**Determination of the pressure at which Sr2ZrHfO6 (Pmm2) reaches a target volume per atom**

This search determines the pressure that brings the volume per atom of Sr2ZrHfO6 (Pmm2) to 13.44 Å³, within 0.05 Å³. Calculations use PET-OMat-S and are performed in UPET 0.3.1. Runs are available only at the following settings: 0, 3, 6, 9 and 12 GPa.

At 0 GPa, the calculated value is 14.40 Å³. As pressure lowers the volume per atom, a value that is too high indicates on which side to continue. The next run uses 3 GPa and yields 14.12 Å³.

The last two results, joined by a straight line, put the target near 10.3 GPa. The run is made at 9 GPa, the closest available setting, and gives 13.64 Å³. A straight line through the last two runs reaches the target at about 11.5 GPa. The nearest available setting is 12 GPa, which gives 13.44 Å³. The search is terminated: the tolerance is satisfied after four runs.